For HfSi (Pnma), the biaxial strain in the (100) plane giving a volume per atom of 17.042 Å³, to within 0.040 Å³, was sought through a series of calculations with PBEsol in GPAW 26.7.0. The runs were restricted to the following settings: -1.2, 0, +1.2 and +2.4 %.

The run at 0 % came first and gave 16.777 Å³.

The value so far was too low. Since stretching a crystal usually gives it more volume, the next run used +1.2 %, which gave 17.014 Å³.

This lay within the tolerance, and no further settings were tried.